**Identification of a crystal with a specified shear modulus among crystals that contain zirconium**

Which of 10 crystals that contain zirconium has a shear modulus of 119.5 GPa, within 4.0 GPa? Candidates were calculated one at a time using PET-OMat-S in UPET 0.3.1. Values of mean nearest-neighbour distance for all candidates, taken from previous calculations, were as follows.

```
candidate   structure  mean nearest-neighbour distance (Å)
ZrV3Si4            Pm                                2.473
ZrTi3Nb2N6       P3m1                                2.167
Zr2V2SiGe        P4mm                                2.630
ZrWSi2Ge2          C2                                2.624
ZrHf2W3N6         P-6                                2.078
YZr2Al3Ni3         Cm                                2.586
ZrHfMo4N6        P3m1                                2.199
ZrHfNbN3         P3m1                                2.241
Zr2Ti3N5         Immm                                2.164
ZrHfAl3C4       P-6m2                                2.108
```

Previous results for crystals that contain zirconium had shown that a larger mean nearest-neighbour distance was mostly accompanied by a lower shear modulus, and the next pick was based on this.

The search started with Zr2Ti3N5, which gave 140.2 GPa.

Since the value exceeded the target, ZrHfMo4N6 was chosen for its larger mean nearest-neighbour distance of 2.199 Å. The result was 176.8 GPa.

Against expectation from the mean nearest-neighbour distance, the result for ZrHfMo4N6 moved away from the target. The search was continued. Since the value exceeded the target, ZrV3Si4 was chosen for its larger mean nearest-neighbour distance of 2.473 Å. The result was 85.5 GPa.

To bring the value up, a smaller mean nearest-neighbour distance was needed. ZrHfNbN3, at 2.241 Å, was calculated and returned 121.0 GPa.

This crystal matched the requirement, and the search ended after four runs.